The search concerns GeSb2Te3S (single layer) and asks which strain along the line at right angles to a shortest lattice vector under uniaxial stress brings its film height to 10.96 Å, within 0.02 Å. The answer is obtained from PET-OMat-S calculations in UPET. Calculations are available only at -3, -1.5, 0, +1.5 and +3 %.

At +3 %, the starting point, the calculation gives 10.85 Å. A value that is too low at the very edge of the range leaves only one direction open. Accordingly, +1.5 % is tried next, with a result of 10.96 Å. This satisfies the tolerance. The search therefore ends, having required two runs in total.